At which pressure does the minimum direct gap of ZnTe (P6_3mc) come to 2.952 eV? The answer is found by calculations with evGW0@r2SCAN in VASP. A deviation of up to 0.020 eV is accepted. The crystal structures were relaxed beforehand with HSE06. The available settings are limited to 0, 1, 2 and 4 GPa.

A first calculation is made at 0 GPa. It returns 2.538 eV. An extreme setting was used first. Its result is too low. This leaves the settings on one side only. The workflow selects 2 GPa from them and obtains 2.761 eV. Fitting a straight line to the last two runs gives an estimate of 3.7 GPa. The run is made at 4 GPa, the nearest available setting. The result is 2.954 eV. This value lies within the tolerance. The search is complete after three runs.